Out of 11 tantalum-doped crystals that contain tungsten, I looked for one with a substitution energy of -0.321 eV, within 0.070 eV. Each candidate was calculated in turn using MACE-MPA-0 in MACE.

The following table shows the distance to the site's neighbours of each candidate, which was obtained in earlier calculations.

| candidate | crystal structure | defect | mean distance to neighbours (Å) |
|---|---|---|---|
| TiAl2W3C2 | P3m1 | Ta-doped, cell of 32 atoms | 2.140 |
| WMoSi4 | P2 | Ta-doped, cell of 36 atoms | 2.640 |
| WSi2 | I4/mmm | Ta-doped, cell of 27 atoms | 2.635 |
| W | Pm-3n | Ta-doped, cell of 32 atoms | 2.848 |
| WB4 | Immm | Ta-doped, +1.5% biaxial strain in the (001) plane, cell of 30 atoms | 2.310 |
| W2MoN3 | P-6m2 | Ta-doped, cell of 24 atoms | 2.207 |
| Hf2Nb3WN6 | P3m1 | Ta-doped, cell of 48 atoms | 2.170 |
| NbWSi4 | C2/m | Ta-doped, cell of 36 atoms | 2.665 |
| Al4W | I4/m | Ta-doped, cell of 25 atoms | 2.773 |
| W7Mo | C2/m | Ta-doped, cell of 24 atoms | 2.766 |
| NbWC | P4/nmm | Ta-doped, cell of 24 atoms | 2.244 |

Among tantalum-doped crystals that contain tungsten, previous results show that the substitution energy is mostly higher where the distance to the site's neighbours is larger, so the choice was guided by the distance to the site's neighbours.

For the first candidate, Ta-doped W7Mo, the substitution energy is -0.568 eV. The value is below the target, so the next candidate has a larger distance to the site's neighbours. This is Ta-doped W (2.848 Å), which gives -0.040 eV. Based on a straight line through the last two results, the distance to the site's neighbours needed is about 2.804 Å. The closest remaining candidate is Ta-doped Al4W (2.773 Å), giving -0.322 eV. This is close enough to -0.321 eV to meet the tolerance, so this crystal is the one that was wanted.